Which of the arsenic-doped crystals that contain oxygen came closest to the wanted change in volume per atom

In this example we had 8 arsenic-doped crystals that contain oxygen and wanted to find one with a change in volume per atom of 2.08 %, within 0.10 %. We calculated the change in volume per atom with r2SCAN+D3(BJ) in the unnamed code, one candidate at a time.

Before starting, we collected the distance to the site's neighbours of every candidate from earlier calculations, as shown in the following table.

| candidate | crystal structure | defect | mean distance to neighbours (Å) |
|---|---|---|---|
| La3SO3 | R-3 | As-doped, cell of 28 atoms | 3.0481 |
| Bi2S2O | Cmme | As-doped, cell of 30 atoms | 2.8571 |
| In2Si2O7 | Fd-3m | As-doped, cell of 44 atoms | 2.3446 |
| LiNbO3 | R3c | As-doped, cell of 40 atoms | 2.1174 |
| LaGaS2O | Pbcm | As-doped, cell of 40 atoms | 2.3207 |
| ZnGa2O4 | spinel | As-doped, cell of 28 atoms | 2.1226 |
| HfNb3O6 | R-3 | As-doped, cell of 40 atoms | 2.5022 |
| Li2O | antifluorite | As-doped, cell of 48 atoms | 2.2932 |

We used a trend seen in earlier results for arsenic-doped crystals that contain oxygen: those with a larger distance to the site's neighbours mostly had a smaller change in volume per atom. This guided which candidate we picked.

The search started with As-doped In2Si2O7. The calculation gave 5.03 %. The result was above the target. We therefore picked As-doped Bi2S2O, with a larger distance to the site's neighbours of 2.8571 Å, and got 0.51 %. The last value was too low, so we looked for a smaller distance to the site's neighbours. With 2.5022 Å, As-doped HfNb3O6 fit, and it gave 2.13 %. That was close enough, and we had found the crystal we were after.